The search covers 11 films with (10-10) faces that contain tellurium, of which one with an electron affinity of 3.78 eV, to within 0.03 eV, is required. Each candidate is calculated individually with HSE06@PBE in GPAW. The crystal structures had been relaxed beforehand with PBEsol. Previous calculations supply the following values of the band gap for the candidates.

| candidate | crystal structure | film | band gap (eV) |
|---|---|---|---|
| Sn3Te2Se(10-10) | P-3m1 | 15.1 Å | 0.273 |
| Zn2TeS(10-10) | – | 7 Å, S at the surface | 2.750 |
| Zn4TeSe3(10-10) | – | 14 Å, Te at the surface | 1.867 |
| Zn3Te2Se(10-10) | – | 11 Å, Se at the surface | 2.421 |
| Cd3Te2S(10-10) | – | 12 Å, S at the surface | 1.778 |
| CdTe(10-10) | wurtzite | 15.9 Å | 1.852 |
| ZnTe(10-10) | P6_3mc | 11.1 Å | 2.172 |
| Zn2TeSe(10-10) | – | 7 Å, Se at the surface | 2.759 |
| MgTe(10-10) | wurtzite | 4.0 Å | 3.631 |
| HgTe(10-10) | P3_121 | 10.4 Å | 0.930 |
| Cd3TeSe2(10-10) | – | 11 Å, Te at the surface | 1.464 |

The choice is guided by a trend in earlier results for films with (10-10) faces that contain tellurium: those with a larger band gap mostly show a smaller electron affinity. Zn2TeS(10-10) is calculated first and gives 3.65 eV. Being too low, this value points to a crystal with a smaller band gap. Zn3Te2Se(10-10), with 2.421 eV, is calculated next and gives 3.50 eV. Against the expected tendency, Zn3Te2Se(10-10) lies further from the target than before. The band gap evidently does not determine the outcome on its own, and the search proceeds. Since the value falls short of the target, the next candidate should have a smaller band gap. The choice falls on CdTe(10-10) (1.852 eV), which gives 3.80 eV. The result matches the target of 3.78 eV, so this crystal is the one sought.